This section describes a search among 12 crystals of two elements for a maximum zone-centre phonon frequency without LO shift of 720.0 cm⁻¹, allowing 20.0 cm⁻¹. Candidates are calculated one at a time with r2SCAN in the unnamed plane-wave code.

For each candidate, the volume per atom is already known from earlier calculations, and we list it below.

| candidate | volume per atom (Å³) |
|---|---|
| Be2Si (antifluorite) | 12.3 |
| SnAs (rock salt) | 23.7 |
| GaN (wurtzite) | 11.4 |
| MnPt3 (Cu3Au type) | 14.9 |
| MgAl (R-3m) | 19.1 |
| SnC (P6_3mc) | 16.1 |
| LiPt (WC type) | 13.6 |
| NiSn2 (P-3m1) | 20.3 |
| CaSi2 (R-3m) | 22.4 |
| MgS (rock salt) | 17.6 |
| OsO2 (rutile) | 10.6 |
| IrRu5 (R32) | 13.6 |

To guide the choice, we rely on earlier results for crystals of two elements: in these, a larger volume per atom is mostly found together with a lower maximum zone-centre phonon frequency without LO shift.

1. Our first calculation is for NiSn2, and the result is 197.5 cm⁻¹.
2. Too low. Following the rule of thumb, we move to a smaller volume per atom and calculate OsO2 (10.6 Å³), which gives 726.7 cm⁻¹.

With this value inside the tolerance, the search is complete after two runs, and this crystal is the one sought.